The question is which of 10 crystals of space group Pmmm has a mean nearest-neighbour distance of 2.16 Å, to within 0.02 Å. To answer it, we calculate the mean nearest-neighbour distance candidate by candidate, using WC in SIESTA.

For every candidate, the mean atomic mass is known in advance:

```
candidate,mean atomic mass (u)
ZrHfTi2Si4,60
MgTa2Au,146
ZrTi2NbSi4,49
ZrVPd2Si4,58
Cd2Sn2TeS3,86
TiTa3C4,80
Hf2TiGeO8,50
TaNbV2Si4,61
BaSrZrTiO6,46
BaSrHfTiO6,55
```

Earlier results tell us something useful about crystals of space group Pmmm: when the mean atomic mass is higher, the mean nearest-neighbour distance is mostly larger as well. This guides which candidate we pick.

1. We start with Cd2Sn2TeS3. Its mean nearest-neighbour distance comes out as 2.81 Å.
2. That is too high, so next we try a crystal with a lower mean atomic mass: BaSrZrTiO6, whose mean atomic mass is 46 u. It gives 2.16 Å.

This crystal meets the target of 2.16 Å, so no more candidates need to be checked. In total the search took two runs.